Search over pressure for the wanted lattice parameter b of CrMoS3O3 (Pm)

For CrMoS3O3 (Pm), we are looking for the pressure that gives a lattice parameter b of 5.950 Å within 0.009 Å. Each run is a PBE+D3(BJ) calculation in VASP 6.6.1. The available settings are 0, 1.5, 3 and 4.5 GPa, and nothing in between can be run.

At 0 GPa, the starting point, the result is 6.010 Å. Our current value is too high, and pressure usually shortens the lattice parameters. That tells us which side to search, so the next setting was 1.5 GPa, giving 5.949 Å. This is close enough to the target of 5.950 Å, and we stop after two runs. An interpolation between the runs puts the setting for exactly 5.950 Å at about 1.48 GPa.